## Setting the ionisation energy of Al4N3F3 (C2) by variation of thickness of a film with (100) faces

For Al4N3F3 (C2), the thickness of a film with (100) faces is sought at which the ionisation energy equals 4.464 eV to within 0.020 eV. The ionisation energy is calculated with PBEsol using Quantum ESPRESSO 7.5. The accessible settings are limited to 4.1, 8.1, 12.2 and 16.2 Å, and the answer is therefore confined to these values.

The first run, at 8.1 Å, gave 4.804 eV.

As the value is too high and the direction is not yet known, a second point was calculated at 12.2 Å. The result was 4.824 eV.

Since the previous step led away from the target, 4.1 Å was tried on the other side. The result was 4.467 eV.

The result agrees with the target of 4.464 eV within the tolerance, so no further runs are needed. The search took three runs.